# WSe2 (R3m): adjusting number of layers to reach a set minimum direct gap

This search aimed to find the number of layers that brings the minimum direct gap of WSe2 (R3m) to 1.391 eV, within 0.010 eV. All runs used rev-vdW-DF2 in Quantum ESPRESSO 7.5. Only the settings 1, 2, 3 and 5 layers were available for the runs.

Starting at 2 layers, we obtained 1.560 eV. Because the value was too high and one run gave no direction, we made a second run at 1 layer. It came out at 1.622 eV.

The last step went the wrong way, so the next run was at 5 layers, on the other side. It gave 1.394 eV. With that, the target was met and the search was closed.